Search over share of Sn replaced by Ge for a target mean nearest-neighbour distance in HfNiSn (half-Heusler)

The search described below seeks the share of Sn replaced by Ge at which HfNiSn (half-Heusler) has a mean nearest-neighbour distance of 2.61 Å, within 0.01 Å, with every run done with PBEsol in VASP 6.6.1. Runs are available at 0, 25, 50, 75 and 100 % and at no other settings, which means the setting in question can only be one of these.

A first calculation at 25 % yields 2.57 Å. This is too low, and since one run alone does not show which way to go, a second run is made at 75 %, giving 2.52 Å. The previous step moved away from the target, so the calculation is repeated at 0 %, on the other side, giving 2.61 Å. This satisfies the tolerance, and the search is complete.